Search over 12 crystals that contain tellurium for a mean nearest-neighbour distance of 2.97 Å, to within 0.02 Å. Calculations: PET-MAD-S 1.6+D3(BJ) in UPET 0.3.1, one crystal at a time. Each candidate's mean atomic mass, known beforehand, is listed below.

| candidate | mean atomic mass (u) |
|---|---|
| WMoTe2S2 (Cm) | 99.9 |
| Mo4TeSeS6 (Pm) | 65.2 |
| In2Te5 (Cmc2_1) | 123.9 |
| Ga2In2TeSe3 (P3m1) | 91.7 |
| Y4As2Te3 (P-6m2) | 98.7 |
| Be2TeSe (P-4m2) | 56.1 |
| GaInTe2 (Pm) | 109.9 |
| Sb4Te2Se3S (Cm) | 101.1 |
| MgZn4Te4Se (Imm2) | 87.5 |
| ZnCd2Te3 (C2) | 112.2 |
| BiTeCl (P6_3mc) | 124.0 |
| Mg2ZnCdTe4 (P-4m2) | 92.1 |

Earlier results for crystals that contain tellurium show that those with a higher mean atomic mass mostly have a larger mean nearest-neighbour distance. Used this to choose the next candidate.

First candidate: ZnCd2Te3, mean nearest-neighbour distance 2.71 Å. Going to a higher mean atomic mass because the value is too low: BiTeCl, mean atomic mass 124.0 u, result 2.99 Å. Match found: this is the crystal that was looked for. Search closed.